We look for the pressure at which MgF2 (rutile) has a volume per atom of 10.5 Å³. A deviation of up to 0.1 Å³ is accepted. Each run is a PET-OMAD-S calculation with UPET. Runs are only possible at 0, 3, 6 and 9 GPa.

The first run, at 0 GPa, gives 11.0 Å³.

The search stands at a value that is too high. It is known that pressure lowers the volume per atom. Following that, the next setting is 3 GPa. It gives 10.7 Å³.

A linear estimate from the last two points puts the target near 5.0 GPa. We run 6 GPa, the closest setting. It gives 10.4 Å³.

That is close enough to 10.5 Å³. We stop after three runs.